The question for MgZn2O3 (P-3m1) is at which pressure its density reaches 6.151 g/cm³, within 0.020 g/cm³. We answer it with PBE+D4 calculations in the unnamed plane-wave code. The available settings are 0, 3, 6, 9 and 12 GPa, and any answer must come from this list.

The search begins at 0 GPa, with a result of 5.768 g/cm³. Our current value was too low. Physics helps here: pressure raises the density. That fixes the side of the next setting, 6 GPa, and the run there gave 5.963 g/cm³. A linear estimate from the two most recent runs gives about 11.8 GPa. The nearest available setting is 12 GPa, which yields 6.139 g/cm³. This lies close enough to the target value of 6.151 g/cm³, so no further runs are needed.

All runs mentioned above appear in the table below, in the same order in which they were made.

| pressure (GPa) | density (g/cm³) |
|---|---|
| 0 | 5.768 |
| 6 | 5.963 |
| 12 | 6.139 |